**Searching among films with (11-20) faces for a crystal with a chosen electron affinity**

The aim is to find which of 14 films with (11-20) faces has an electron affinity of 4.48 eV, within 0.06 eV, calculating one candidate at a time with PW91 in SIESTA. These results rest on structures relaxed earlier with PBE. Each candidate's band gap, taken from earlier calculations, appears in the following table.

| candidate | crystal structure | film | band gap (eV) |
|---|---|---|---|
| Sc3Al2InN6(11-20) | – | 9 Å, In at the surface | 0.5 |
| Al2BAs3(11-20) | P3m1 | 7.7 Å | 0.9 |
| AlGa2SbP2(11-20) | P3m1 | 4.1 Å | 1.8 |
| GaInN2(11-20) | R3m | 8.5 Å | 0.6 |
| Cd5Te2Se2S(11-20) | R3m | 8.9 Å | 1.5 |
| SrCaTeS(11-20) | R3m | 8.8 Å | 2.2 |
| ZnBeO2(11-20) | P3m1 | 5.9 Å | 2.7 |
| AlBN2(11-20) | P3m1 | 4.3 Å | 1.8 |
| MgZn2SeS2(11-20) | P3m1 | 5.9 Å | 2.7 |
| Zn5SeS4(11-20) | R3m | 5.8 Å | 2.6 |
| Si5Ge(11-20) | P3m1 | 7.8 Å, H-capped | 1.3 |
| Si2GeC(11-20) | R3m | 3.6 Å | 0.8 |
| Al2PN(11-20) | P3m1 | 8.7 Å | 1.1 |
| GaInP2(11-20) | R3m | 6.1 Å | 0.6 |

Guiding the choice is a rule from earlier results for films with (11-20) faces: as band gap rises, electron affinity mostly falls.

For the first candidate, ZnBeO2(11-20), the electron affinity comes out at 3.48 eV.

Since the result is too low, Cd5Te2Se2S(11-20) is chosen next for its smaller band gap of 1.5 eV, and it gives 4.16 eV.

Next, Al2BAs3(11-20) is chosen, since its band gap of 0.9 eV lies nearest to the 0.9 eV given by a straight line through the last two results. It gives 4.19 eV.

The value lies below the target. A candidate with a smaller band gap is needed. GaInN2(11-20), at 0.6 eV, gives 4.52 eV.

The search is complete after four runs, since this crystal meets the target.